For YNiSb (half-Heusler), the volume per atom depends on biaxial strain in the (001) plane. Which value gives 20.9 Å³, within 0.1 Å³? PET-OMAD-S calculations in UPET 0.3.1 decide. Each run must use one of the listed settings. These are 0, +1.2, +2.4 and +3.6 %.

We start at 0 %. The result is 20.6 Å³.

Our value is too low. Because stretching a crystal usually gives it more volume, the search moves toward +1.2 %. That run gives 20.9 Å³. This is within the tolerance. The search ends.